Using PET-MAD-S 1.6+D3(BJ) in UPET, we search for the strain along [001] under uniaxial stress that gives MgHgS2 (P-4m2) a volume per atom of 23.875 Å³, within a tolerance of 0.009 Å³. Calculations can be done at -3, -2, -1 and 0 % and at no other settings.

Starting at 0 %, we obtain 23.937 Å³.

The current value is too high. From physics, stretching a crystal usually gives it more volume, so the search moves on to -2 %. The result is 23.851 Å³.

A straight line through the last two runs reaches the target at about -1.4 %. The nearest available setting is -1 %, and it gives 23.895 Å³.

No setting works here. The settings -2 % and -1 % are neighbours, and the target 23.875 Å³ falls between their results without either being close enough. The best we can do is -1 %, at 23.895 Å³. Interpolating linearly, the target would be hit at about -1.5 %.